Which of 13 crystals of space group R32 has a band gap of 3.0 eV, within 0.2 eV? We calculated the band gap for one candidate at a time with PBE in SIESTA 5.4.2. Before the calculations, the structures were relaxed using PBEsol. The table lists the known mean atomic mass of every candidate.

| candidate | mean atomic mass (u) |
|---|---|
| BaZrAl2O6 | 37.9 |
| ScGa3O6 | 35.0 |
| LaAl2BO6 | 30.0 |
| SrZrAl2O6 | 32.9 |
| LaSc2SbO6 | 44.7 |
| SrHfTi2O6 | 45.8 |
| CaZrAl2O6 | 28.1 |
| Ca6Ti2CoNiO12 | 29.4 |
| AlGaO3 | 28.9 |
| YAlO3 | 32.8 |
| Nb3W5 | 149.7 |
| Ca6Ti2CoPdO12 | 31.5 |
| Al3InO6 | 29.2 |

The choice is guided by earlier results for crystals of space group R32: in these, a higher mean atomic mass usually comes with a smaller band gap. For Ca6Ti2CoPdO12, the first candidate, the band gap is 0.0 eV. That is too low, so next is a crystal with a lower mean atomic mass: CaZrAl2O6, at 28.1 u. It gives 3.7 eV. The value is too high, so the next candidate, LaAl2BO6, has a higher mean atomic mass (30.0 u). It yields 2.9 eV. So LaAl2BO6 is the answer, at 2.9 eV, found in three runs.